Determination of the strain along [0001] under uniaxial stress at which TiTa2NbCo8 (R3m) attains a specified mean nearest-neighbour distance

This record addresses the following question: at which strain along [0001] under uniaxial stress does the mean nearest-neighbour distance of TiTa2NbCo8 (R3m) reach 2.4520 Å, within 0.0008 Å? The answer is determined by calculations with PBEsol in the unnamed plane-wave code. Calculations are available only at the following settings: -1.6, -0.8, 0, +0.8 and +1.6 %.

Starting at 0 %, the value obtained is 2.4469 Å. As stretching a crystal usually moves its atoms apart, and the value obtained so far was too low, the search continued with +0.8 %. The result was 2.4495 Å.

A linear estimate from the last two results places the target near +1.57 %. The closest setting, +1.6 %, gives 2.4523 Å. The search therefore ends, having required three runs in total.

For reference, every run described above is collected in the table below, in chronological order.

| strain (%) | mean nearest-neighbour distance (Å) |
|---|---|
| 0 | 2.4469 |
| 0.8 | 2.4495 |
| 1.6 | 2.4523 |